The aim is to find the strain along [010] under uniaxial stress at which Li3FeN2 (Ibam) has a transverse strain of 0.07 %, within 0.01 %. Each run is a PBEsol calculation in VASP. Runs are possible at -1, -0.5, +0.5 and +1 % only.

Starting at +1 % gives -0.07 %. The current value is too low. Since a crystal that is stretched in one direction usually shrinks across it, the next run uses -0.5 %, which gives 0.04 %.

From the last two runs, a linear estimate gives roughly -0.91 %. The closest setting that can be used is -1 %. It yields 0.08 %. That meets the target of 0.07 %. Search complete.